Among 9 sheets that contain sulfur, we look for an electron affinity of 4.26 eV. Anything within 0.02 eV will do. The electron affinity comes from LDA calculations in CP2K, done for one candidate after another. The structures used here were not relaxed with the same method. They had been relaxed with PBE+D3(BJ) first.

We already know the band gap of every candidate from earlier calculations. Here they are.

| candidate | form | band gap (eV) |
|---|---|---|
| As2S3 | single layer | 2.04 |
| MoS2 | single layer | 1.81 |
| GaS | 2 layers | 1.71 |
| Bi2Sb2Te3S3 | single layer | 0.64 |
| BiSbTe2S | single layer | 0.80 |
| Sb4Te3S3 | single layer | 0.54 |
| InS | 5 layers | 1.18 |
| SiSn3S8 | single layer | 1.06 |
| ZnGa2S4 | 2 layers | 0.81 |

For sheets that contain sulfur, past results show a trend. When the band gap is larger, the electron affinity is mostly smaller. We let this guide the search.

The first candidate is Sb4Te3S3. Its electron affinity comes out at 4.74 eV. Too high, so the next pick has a larger band gap. That is SiSn3S8, at 1.06 eV, and it comes out at 5.71 eV. This is a setback. SiSn3S8 took us away from the target, against the rule of thumb. The band gap alone does not decide the result. We go on. Since the value exceeds the target, the next candidate should have a larger band gap. This is MoS2, at 1.81 eV, which yields 4.22 eV. Fit a straight line to the last two points. The target falls at a band gap of roughly 1.79 eV. We pick GaS (1.71 eV), the nearest one left. We get 4.27 eV. This crystal meets the target, 4.26 eV, and we stop after four runs.